The task is to locate the biaxial strain in the (010) plane for which the mean nearest-neighbour distance of ZrTiPt2Si4 (Pm) equals 2.5772 Å, with a tolerance of 0.0006 Å. All runs use PBE in VASP 6.6.1. Runs can be carried out at -1.5, -0.75, 0, +0.75 and +1.5 %, and at no other settings.

The first run, at -1.5 %, gives 2.5803 Å. Because the opening run at the extreme end of the range already produced a value above the target, the search could move in one direction only. At 0 % the result was 2.5754 Å. From a straight line through the latest two points, the target is expected at about -0.55 %. The next run therefore uses -0.75 %, the closest available setting, and yields 2.5782 Å. The target 2.5772 Å falls between the results for -0.75 % and 0 %, which are adjacent settings. Both miss the tolerance. Closest: -0.75 %, at 2.5782 Å. A straight line between the two results crosses the target near -0.48 %.